Calculations with PET-OMAD-S in UPET were used to determine the biaxial strain in the (001) plane at which Na2CO3 (C2/m) attains a density of 2.574 g/cm³, within 0.005 g/cm³. Only the settings -1.5, 0, +1.5 and +3 % are accessible in the present set of runs.

We started at 0 %, which gives 2.543 g/cm³.

At this stage the result was too low. It is known that stretching a crystal usually lowers its density, so -1.5 % was chosen next, giving 2.577 g/cm³.

Since this result is within the tolerance, no further runs were needed. In total, the search took two runs.

The interpolated setting for exactly 2.574 g/cm³ is about -1.37 %.